## Candidates for a target elastic constant C11 among crystals that contain calcium

Candidates: 10 crystals that contain calcium. The elastic constant C11 of each is calculated in turn with MACE-MPA-0 in MACE 0.3.16 until one reaches 244.6 GPa within 10.0 GPa.

For each candidate, volume per atom is already available from earlier calculations:

| candidate | structure | volume per atom (Å³) |
|---|---|---|
| SrCaRh3O8 | R3m | 13.7 |
| CaTiO3 | cubic perovskite | 11.8 |
| CaNi2Se4 | spinel | 22.6 |
| CaEuTi2O6 | P4/mmm | 12.0 |
| BaCa3O | Pm-3m | 30.1 |
| CaNbAsO6 | P312 | 13.0 |
| CaZrSeO2 | P4/mmm | 19.1 |
| CaBeO2 | I-42d | 10.4 |
| NaCaSb | P4/nmm | 33.7 |
| CaMnB4C4 | P4/m | 10.3 |

For crystals that contain calcium, earlier results show that those with a larger volume per atom mostly have a lower elastic constant C11. The next candidate is chosen on this basis.

The first candidate is CaEuTi2O6, with an elastic constant C11 of 329.1 GPa.

The result is above the target, so the next candidate has a larger volume per atom: CaZrSeO2, at 19.1 Å³. It gives 250.3 GPa.

This crystal meets the target of 244.6 GPa within tolerance. The search ends after two runs.